Target: a Fermi velocity of 6.959 ×10⁵ m/s ± 0.007 ×10⁵ m/s for TiRu (CsCl type). Runs with PW91 in SIESTA 5.4.2 vary the strain along [110] under uniaxial stress until the target is met. Runs are possible only at -2.4, -1.2, 0, +1.2 and +2.4 %.

We start at 0 % and get 7.010 ×10⁵ m/s. This exceeds the target, but one result cannot say which way to move. A second run at -1.2 % gives 7.028 ×10⁵ m/s.

By a straight line through the two latest runs, the target falls at about +3.4 %. The closest setting, +2.4 %, yields 6.891 ×10⁵ m/s. The results at 0 % and +2.4 % bracket the target, so +1.2 %, between them, comes next and gives 6.962 ×10⁵ m/s. This lies within the tolerance, so the search ends after four runs.